Screening sheets that contain selenium for a chosen electron affinity

Which of these 12 sheets that contain selenium has an electron affinity of 5.41 eV, within 0.07 eV? To answer that, the candidates were calculated one at a time with LDA in SIESTA 5.4.2. Previous calculations provide the mean nearest-neighbour distance of all candidates, as follows:

| candidate | form | mean nearest-neighbour distance (Å) |
|---|---|---|
| GaSe | 3 layers | 2.44 |
| Sc2TeSe2 | single layer | 2.66 |
| Bi2Se3 | single layer | 2.90 |
| Al2SeS | single layer | 2.37 |
| W2MoSe6 | single layer | 2.53 |
| Ga2SeS | single layer | 2.39 |
| LiSbSe2 | single layer | 2.67 |
| GeSnSe4 | 3 layers | 2.62 |
| Sn3Se5S | single layer | 2.66 |
| As2Se3 | 3 layers | 2.67 |
| In2SeS | single layer | 2.58 |
| Sb4Te5Se | single layer | 2.99 |

For sheets that contain selenium, earlier results suggest a trend: the mean nearest-neighbour distance and the electron affinity tend to rise together, so those with a larger mean nearest-neighbour distance mostly have a larger electron affinity. This guides which one to pick.

1. The first candidate is Ga2SeS, and its electron affinity comes out at 3.68 eV.
2. The value is too low. Going to a larger mean nearest-neighbour distance leads to Bi2Se3 at 2.90 Å, which gives 5.37 eV.

That is close enough to 5.41 eV, so the search stops with this crystal.